This section finds, by PBEsol calculations in VASP, the biaxial strain in the (001) plane at which the mean nearest-neighbour distance of V3Al2N (P4_132) comes within 0.0010 Å of 2.1976 Å. Calculations are available only at 0, +1, +2 and +3 %.

Starting at +1 %, the value obtained is 2.1832 Å. The result is too low. The next setting, +3 %, was taken on the side indicated by the fact that stretching a crystal usually moves its atoms apart. It gave 2.1970 Å. This meets the target within the tolerance. No further runs were made.